## Screening crystals of space group Pmmn by minimum direct gap

The search covers 8 crystals of space group Pmmn. Target: a minimum direct gap of 1.81 eV, within 0.20 eV. Each candidate is calculated in turn, with HSE06@PBE in GPAW 26.7.0. The structures were relaxed beforehand with PBE. Each candidate's mean atomic mass is listed below. No calculation is needed for it.

```
candidate,mean atomic mass (u)
Pb2SeS,131.36
CsNa2BO3,33.96
ZrHfSe4,97.60
ZrHfS4,66.33
MgZnO2,30.42
Nb2O5,37.97
ZrHfO4,55.62
HfGeO4,52.52
```

For crystals of space group Pmmn, mean atomic mass and minimum direct gap tend to move in opposite directions. Earlier results show a higher mean atomic mass mostly paired with a smaller minimum direct gap. This steers the choice. HfGeO4 is calculated first. It gives 3.19 eV. The result exceeds the target. So the search moves to a higher mean atomic mass, picking ZrHfSe4 (97.60 u). The result is 1.14 eV. The value lies below the target. A candidate with a lower mean atomic mass is needed. ZrHfS4, at 66.33 u, gives 1.81 eV. ZrHfS4 meets the target with 1.81 eV. The search took three runs.